For InAs (zinc blende), the pressure is varied until the calculated lattice parameter a equals 6.099 Å within 0.006 Å. All runs use HSE06 in VASP. Calculations are available only at the settings 0, 1, 2, 3 and 4 GPa.

The first run, at 4 GPa, gives 5.984 Å.

The value so far is too low. Since pressure usually shortens the lattice parameters, the next run used 3 GPa, which gave 6.010 Å.

The last two results, joined by a straight line, point to about -0.4 GPa. Since the nearest available setting is 0 GPa, the next run is made there. It gives 6.102 Å.

This is close enough to the target of 6.099 Å, and the search stops.